## Screening crystals of space group P3m1 that contain carbon for a target maximum zone-centre phonon frequency without LO shift

Which of 13 crystals of space group P3m1 that contain carbon has a maximum zone-centre phonon frequency without LO shift of 865 cm⁻¹, give or take 9 cm⁻¹? To answer this, we calculate the maximum zone-centre phonon frequency without LO shift of one candidate after another, using PET-OMAD-S in UPET 0.3.1. The following table shows the known mean atomic mass of all candidates.

```
candidate,mean atomic mass (u)
HfNb2CN2,67.39
NbSi4C5,26.53
Si4Ge2SnC3,41.23
SiSnC,52.94
HfTaWC3,96.55
GeSn4C,93.25
Si3GeC4,25.62
ZrTa2MoC2,95.52
MoSi4C5,26.83
TaWC,125.60
ZrHfCN,73.93
Nb3Ge2SnC2,70.84
HfSi3Ge2C2,54.00
```

We can guide the search with a trend seen in earlier results for crystals of space group P3m1 that contain carbon: where the mean atomic mass is higher, the maximum zone-centre phonon frequency without LO shift is mostly lower.

Our first choice is SiSnC. Its maximum zone-centre phonon frequency without LO shift is 823 cm⁻¹. Because the value is below the target, we look for a lower mean atomic mass and take Si4Ge2SnC3 (41.23 u). Its result is 764 cm⁻¹. Contrary to the rule of thumb, Si4Ge2SnC3 takes us further from the target. Clearly the mean atomic mass does not decide everything, and the search goes on. Because the value is below the target, we look for a lower mean atomic mass and take Si3GeC4 (25.62 u). Its result is 881 cm⁻¹. From the last two results, a linear estimate gives a mean atomic mass of roughly 27.75 u. Among the candidates left, MoSi4C5 is nearest with 26.83 u. The result is 859 cm⁻¹. With this result the search is over, because this crystal is the one being sought.